Among 13 crystals of three elements, one with a density of 6.54 g/cm³ within 0.30 g/cm³ is searched for. Each candidate is calculated in turn with PET-MAD-S 1.6 using UPET 0.3.1. Each candidate is listed below together with its known mean atomic mass.

| candidate | structure | mean atomic mass (u) |
|---|---|---|
| Sr3Sc2S6 | I4/mmm | 49.56 |
| ZnCuPt2 | Heusler | 129.77 |
| InCuO2 | R-3m | 52.59 |
| YAlO3 | P6_3/mmc | 32.78 |
| WMoN2 | Imm2 | 76.95 |
| RbNbO3 | P4mm | 45.27 |
| Si5Ge8Pb3 | Pmm2 | 83.94 |
| Nb2MoN3 | Cmcm | 53.96 |
| W2Mo3N5 | P-6m2 | 72.56 |
| ZnSiN2 | P2_1/c | 30.37 |
| W3MoO12 | P4mm | 52.47 |
| La3YO6 | P3m1 | 60.16 |
| Mg3CdTe4 | P-43m | 86.97 |

Earlier results for crystals of three elements show that those with a higher mean atomic mass mostly have a higher density. This is used to guide the choice of candidates. A density of 3.21 g/cm³ is obtained for Sr3Sc2S6, the first candidate. Since the value is too low, W2Mo3N5 is calculated next for its higher mean atomic mass of 72.56 u. The result is 11.91 g/cm³. From a straight line through the two latest results, a mean atomic mass of about 58.36 u is expected. Of the remaining crystals, La3YO6 (60.16 u) is nearest, giving 6.40 g/cm³. This crystal is therefore the one that was sought, and the search ends.